Screening crystals of four elements for a target effective electron mass

The task in this entry is to find, among 10 crystals of four elements, one whose effective electron mass is 1.11 mₑ within 0.03 mₑ. Each candidate is calculated separately with revPBE in GPAW. The following table collects the band gaps of the candidates, taken from earlier calculations.

| candidate | band gap (eV) |
|---|---|
| LaLuAl2O6 (R32) | 4.86 |
| Li2TaPO6 (R3) | 3.46 |
| MgPbTeSe (R3m) | 0.63 |
| ScAl2GaN4 (P3m1) | 2.92 |
| K2NaYF6 (Fm-3m) | 6.38 |
| AlGaInP3 (Imm2) | 1.34 |
| Li2TaSbO6 (R3) | 2.97 |
| CaHfAl2O6 (P4/mmm) | 2.20 |
| MgPb2SeS2 (Immm) | 0.65 |
| HfCd2SiO6 (Cm) | 1.84 |

Among crystals of four elements, a larger band gap has mostly gone with a larger effective electron mass in earlier results. I let this guide which candidate to try. The first candidate is MgPbTeSe, and its effective electron mass comes out as 0.23 mₑ. To bring the value up I take Li2TaSbO6, whose band gap of 2.97 eV is larger. It yields 0.67 mₑ. Drawing a straight line through the two latest results, I expect the target at a band gap of roughly 5.31 eV. Among those left, LaLuAl2O6, at 4.86 eV, is nearest, and I obtain 1.99 mₑ. A linear estimate from the last two results places the target near a band gap of 3.60 eV. The closest remaining candidate is Li2TaPO6 (3.46 eV). It gives 1.10 mₑ. This crystal fits 1.11 mₑ, and it ends the search after four runs.